Target: an estimated Vickers hardness of 9.39 GPa, within 0.20 GPa. Candidates: 9 crystals that contain gallium. I calculate them one by one with PET-MAD-S 1.6, in UPET. Earlier calculations give the mean nearest-neighbour distance of each candidate:

| candidate | mean nearest-neighbour distance (Å) |
|---|---|
| GaIn2SbAs2 (P3m1) | 2.585 |
| Ga5In3P8 (P3m1) | 2.404 |
| Al5Ga2InSb2As6 (Pm) | 2.493 |
| Ga2BSbP2 (P1) | 2.176 |
| Al2Ga2InAs5 (R3m) | 2.471 |
| Al2Ga2InSb5 (R3m) | 2.680 |
| Al2Ga2B3As7 (I-4m2) | 2.254 |
| Al2Ga3InN6 (Pm) | 1.925 |
| Al2GaInSb4 (P-4m2) | 2.693 |

Previous results for crystals that contain gallium link mean nearest-neighbour distance and estimated Vickers hardness. Those with a larger mean nearest-neighbour distance mostly have a lower estimated Vickers hardness, and I choose on that basis.

I begin with Al2Ga2InSb5 and get an estimated Vickers hardness of 3.83 GPa. Below target. The next choice is Ga5In3P8, with a smaller mean nearest-neighbour distance of 2.404 Å, giving 6.19 GPa. That is below the target. Next is Ga2BSbP2, with a smaller mean nearest-neighbour distance of 2.176 Å. Result: 9.35 GPa. That is the crystal sought. I needed three runs to find it.